The task is to find the biaxial strain in the (001) plane that brings the minimum direct gap of GeO2 (rutile) to 2.51 eV, within 0.01 eV, using r2SCAN in the unnamed code. The runs available to us cover 0, +0.8, +1.6 and +2.4 %, and nothing in between.

We start at +0.8 % and get 2.43 eV. Too low, then. With a single point there's no telling which direction helps, so we try +1.6 % and get 2.36 eV. A linear estimate from the last two runs points to about -0.11 %. Taking the nearest available setting, 0 %, we get 2.51 eV. Here the result is inside the tolerance, and the search is done after three runs.